Among 12 crystals that contain silicon, the task is to find one with an effective hole mass of 0.9 mₑ, within 0.1 mₑ. Candidates were run with PBE in VASP 6.6.1, one by one.

The minimum direct gap of each candidate is known from earlier calculations and listed below.

| candidate | structure | minimum direct gap (eV) |
|---|---|---|
| CdSiAs2 | I-42d | 0.38 |
| HfSiC2 | Pm | 0.56 |
| Si2GeSnO8 | Cmm2 | 2.10 |
| Si3Ge2O10 | C2 | 4.40 |
| GeSiC2 | P-4m2 | 1.86 |
| Si3Ge | Pmn2_1 | 0.45 |
| NaAlSi2N4 | I-4 | 3.48 |
| Zr3Si3N8 | C2 | 1.62 |
| HfSi2SnO8 | Cmmm | 2.57 |
| Zr6SiGeO16 | C2 | 4.13 |
| SnSiO4 | C222_1 | 2.94 |
| Si2Ge3Sn | Cc | 0.41 |

Earlier data on crystals that contain silicon point the way here. Those with a larger minimum direct gap mostly show a larger effective hole mass. The first candidate is CdSiAs2, whose effective hole mass comes out at 0.1 mₑ. Too low, so we looked for a larger minimum direct gap. The choice is Zr3Si3N8, whose minimum direct gap is 1.62 eV, and the result is 1.5 mₑ. Since the value is too high, the next candidate should have a smaller minimum direct gap. That is Si3Ge, at 0.45 eV, and it yields 0.2 mₑ. That is too low, so a crystal with a larger minimum direct gap comes next: HfSiC2, with a minimum direct gap of 0.56 eV. It gives 0.5 mₑ. The search aimed at 0.9 mₑ and ends here without a hit. The results so far, together with the rule used to choose candidates, put the minimum direct gap of the wanted crystal between 0.56 eV and 1.62 eV. No untried candidate lies in that window. Of the crystals computed, HfSiC2 came closest, with 0.5 mₑ.